This record follows a search for the strain along [100] under uniaxial stress that brings the volume per atom of Si3Ge2SnN8 (C2/m) to 9.690 Å³, within 0.010 Å³. All runs used LDA in SIESTA. Calculations are available only at the following settings: 0, +1.2, +2.4 and +3.6 %.

The first run, at +2.4 %, gives 9.758 Å³. We know that stretching a crystal usually gives it more volume. With the value too high, the next run uses +1.2 % and gives 9.685 Å³. Since this is within the tolerance, the search is complete.